## Finding the share of In replaced by Ga that gives In8Se5S3 (single layer) a target film height

The aim is to find the share of In replaced by Ga at which In8Se5S3 (single layer) has a film height of 4.91 Å to within 0.03 Å, using MACE-MPA-0 in MACE. We can carry out calculations at 0, 25, 50, 87.5 and 100 %, and at no other settings.

We started at 87.5 %, which gives 5.09 Å. The value is above the target. With only one point the direction is unclear, so a second run at 100 % was made, giving 4.92 Å. Close enough to 4.91 Å, so the search is complete.